### Crystals with the cubic perovskite structure that contain oxygen: screening by density

Using PBE in CP2K, candidates from 12 crystals with the cubic perovskite structure that contain oxygen are calculated one after the other until one has a density within 0.1 g/cm³ of 5.0 g/cm³.

Candidates and their known mean atomic mass:

| candidate | mean atomic mass (u) |
|---|---|
| CaNbO3 | 36.2 |
| BaSnO3 | 60.8 |
| BaMoO3 | 56.3 |
| NbSnO3 | 51.9 |
| ZrGeO3 | 42.4 |
| SrSnO3 | 50.9 |
| HfGeO3 | 59.8 |
| BaBiO3 | 78.9 |
| ScBiO3 | 60.4 |
| LaAgO3 | 59.0 |
| CaSnO3 | 41.4 |
| MgSnO3 | 38.2 |

For crystals with the cubic perovskite structure that contain oxygen, past results show a higher mean atomic mass usually together with a higher density. Candidates are picked accordingly.

A first calculation on ScBiO3 returns 7.4 g/cm³. With the value too high, CaNbO3 comes next for its lower mean atomic mass of 36.2 u, and it gives 4.6 g/cm³. The linear estimate from the last two results is a mean atomic mass of about 39.7 u. Of the crystals left, MgSnO3, at 38.2 u, is nearest, and it gives 4.8 g/cm³. Since this falls short, a candidate with a higher mean atomic mass is chosen: ZrGeO3 (42.4 u), which returns 5.0 g/cm³. That matches the target within tolerance, and the search ends with this crystal.